### Finding a crystal with a given minimum optical phonon frequency among crystals of space group C2

The task is to pick, from 13 crystals of space group C2, one with a minimum optical phonon frequency of 61 cm⁻¹, allowing 4 cm⁻¹ either way. The minimum optical phonon frequency of each candidate is calculated with PET-OMAD-S in UPET, one at a time. Earlier calculations already give the bulk modulus of each candidate, as listed in the following table.

| candidate | bulk modulus (GPa) |
|---|---|
| Zn4SiPb3As8 | 55 |
| In2Cu2Se3S | 63 |
| TaNb3P4 | 183 |
| Si5Ge6Pb | 68 |
| Si2GeSn3N8 | 146 |
| TiTaSi3Ge | 153 |
| TiVSi3Ge | 148 |
| Ta2Nb2Bi3As | 131 |
| Li2In2Te3S | 28 |
| ScInN2 | 179 |
| In4SeS5 | 74 |
| TiNbSi3Ge | 146 |
| Mg6TeSe3S2 | 46 |

Among crystals of space group C2, earlier results show that the minimum optical phonon frequency is mostly higher when the bulk modulus is higher. This guided which candidate we tried.

We begin the search with TiVSi3Ge and obtain a minimum optical phonon frequency of 161 cm⁻¹. This is too high, so we next take a crystal with a lower bulk modulus: Li2In2Te3S, whose bulk modulus is 28 GPa. It gives 49 cm⁻¹. Drawing a straight line through the last two results, we expect the target near a bulk modulus of 41 GPa. The closest remaining candidate is Mg6TeSe3S2 (46 GPa), which yields 59 cm⁻¹. That matches the target of 61 cm⁻¹, and so this crystal is the one sought. The search took three runs in total.